**Finding the biaxial strain in the (001) plane that gives AlIn2Sb2P (Cm) a chosen mean nearest-neighbour distance**

We want to know at which biaxial strain in the (001) plane the mean nearest-neighbour distance of AlIn2Sb2P (Cm) reaches 2.661 Å, within 0.001 Å. We answer this with optB88-vdW calculations in CP2K. Runs are available at -0.8, 0, +0.8 and +1.6 % and at no other settings.

The first run, at 0 %, gives 2.652 Å. The value obtained so far is too low. Since stretching a crystal usually moves its atoms apart, the next run uses +1.6 %, which gives 2.669 Å. Fitting a straight line through the last two runs, we expect the target near +0.85 %. The closest setting available is +0.8 %, and there the result is 2.661 Å. That is within the tolerance, and the search stops here, after three runs in total.

Each of the runs above appears in the table below, in the order it was made.

\begin{tabular}{lr}
\hline
strain (\%) & mean nearest-neighbour distance (Å) \\
\hline
0 & 2.652 \\
1.6 & 2.669 \\
0.8 & 2.661 \\
\hline
\end{tabular}